# Finding the pressure that gives LaTaCd2N4 (I-4m2) a chosen lattice parameter c

For LaTaCd2N4 (I-4m2), we search for the pressure that gives a lattice parameter c of 10.56 Å within 0.05 Å. The calculations use PBE in SIESTA 5.4.2. Only the settings 0, 3, 6 and 12 GPa are open to calculation.

The first run, at 0 GPa, gives 10.97 Å. The current result is too high. It is known that pressure usually shortens the lattice parameters. The search accordingly steps to 3 GPa, where the value becomes 10.82 Å.

A straight line through the two latest results crosses the target near 8.2 GPa. We therefore calculate at 6 GPa, the nearest setting, and get 10.67 Å. This moves toward the target without reaching it, so the next run lies further on, at 12 GPa. It gives 10.44 Å. The search ends without a match. Between 6 GPa and 12 GPa the results pass 10.56 Å, but neither is close enough. The best of them is 6 GPa, which gives 10.67 Å. Interpolating linearly between the two results gives roughly 8.9 GPa for the target.